Selection of a crystal by volume per atom from crystals that contain hafnium

This search runs through 15 crystals that contain hafnium one at a time, calculating the volume per atom with PBE in VASP, until one gives 16.60 Å³ within 0.20 Å³. The following table gives the mean atomic mass of each candidate, known before the search.

| candidate | mean atomic mass (u) |
|---|---|
| Sr3HfTi2O9 (P-3m1) | 45.4 |
| HfTiSi8C10 (Cm) | 28.6 |
| CaHfSnPbO6 (F-43m) | 64.0 |
| Hf2TiNbO8 (P2/m) | 52.1 |
| HfVO4 (P-4m2) | 48.9 |
| MgSc3HfIn3O12 (C2) | 43.7 |
| Hf2VWSi4 (Pmmm) | 88.0 |
| Zr2HfNi3 (Amm2) | 89.5 |
| Hf3V2Ga3 (P6_3/mcm) | 105.8 |
| Hf2CN (P4/mmm) | 95.7 |
| HfNb2SiC2 (P3m1) | 69.4 |
| Hf3Ga3FePd2 (P-6) | 112.6 |
| Hf4FeSb2 (I4/mcm) | 144.8 |
| HfWO4 (Cmmm) | 71.1 |
| Hf4N3 (I4/mmm) | 108.0 |

Earlier results for crystals that contain hafnium show that those with a higher mean atomic mass mostly have a larger volume per atom. This guides the choice of candidates.

The first candidate is HfVO4. Its volume per atom comes out as 10.41 Å³.

This is too low, so the next candidate has a higher mean atomic mass: Hf4N3, with 108.0 u. It gives 13.33 Å³.

Too low. A crystal with a higher mean atomic mass is chosen, Hf4FeSb2 (144.8 u), and gives 21.90 Å³.

A straight line through the last two results puts the target at a mean atomic mass of about 122.0 u. Of the remaining candidates, Hf3Ga3FePd2 comes nearest (112.6 u) and gives 16.67 Å³.

This crystal is the one sought, and the search stops after four runs.